The task is to find, among 12 crystals of space group Cmmm, a crystal whose maximum zone-centre phonon frequency without LO shift is 173 cm⁻¹ within 20 cm⁻¹. The calculations use PBE in VASP 6.6.1. They are done one candidate at a time.

For each candidate, earlier calculations provide the mean nearest-neighbour distance. These values are collected below.

| candidate | mean nearest-neighbour distance (Å) |
|---|---|
| MgZnSe2 | 2.51 |
| Si2GeSnO8 | 1.84 |
| Mg5ZnSe6 | 2.73 |
| ZnCdF4 | 2.10 |
| Zr3GeO8 | 2.01 |
| SrCaHf2O6 | 2.18 |
| Sr3CaSe4 | 3.08 |
| MgZnCl4 | 2.46 |
| IrRu3O8 | 1.96 |
| VWO4 | 1.97 |
| MgHgF4 | 2.07 |
| AgRe | 2.65 |

We know something from earlier results. In crystals of space group Cmmm, the maximum zone-centre phonon frequency without LO shift is mostly lower when the mean nearest-neighbour distance is larger. The search uses this. The search begins with MgZnSe2, which gives 297 cm⁻¹. The last result is too high. So the next candidate has a larger mean nearest-neighbour distance: Mg5ZnSe6, at 2.73 Å. It gives 211 cm⁻¹. We are above the target. We pick a crystal with a larger mean nearest-neighbour distance. That is Sr3CaSe4, with 3.08 Å, and it gives 193 cm⁻¹. This is the crystal we were looking for. Its result matches the target, 173 cm⁻¹.